At which biaxial strain in the (10-10) plane does the strain normal to the plane of Ba2SrSi6 (P-3m1) come to -0.696 %, within 0.100 %? Calculations with PET-OMAD-S in UPET answer this. For this exercise, the available settings are limited to -1.5, -0.75, +0.75 and +1.5 %.

The search begins at +1.5 %, which gives -1.281 %. So far the result is too low, and it is known that a crystal that is stretched in a plane usually gets thinner across it. The search therefore continues with +0.75 % and obtains -0.641 %. Since this is within the tolerance, no further runs are needed. In total the search took two runs.